# Setting the maximum zone-centre vibration frequency of KCl (CsCl type) by share of Cl replaced by Br

Calculations with PBEsol in Quantum ESPRESSO 7.5 are used to locate the share of Cl replaced by Br at which the maximum zone-centre vibration frequency of KCl (CsCl type) equals 128.14 cm⁻¹ to within 2.00 cm⁻¹. Runs are available only at 0, 25, 50, 75 and 100 %.

The first run, at 0 %, gives 150.60 cm⁻¹.

A run at one limit of the range gave a value that is too high. The search can only move inward from there. Next comes 25 %, with a result of 143.45 cm⁻¹.

From the last two runs, a straight line places the target at roughly 79 %, so the nearest available setting, 75 %, is run next and gives 128.35 cm⁻¹.

The search is complete after three runs, since this value is within the tolerance.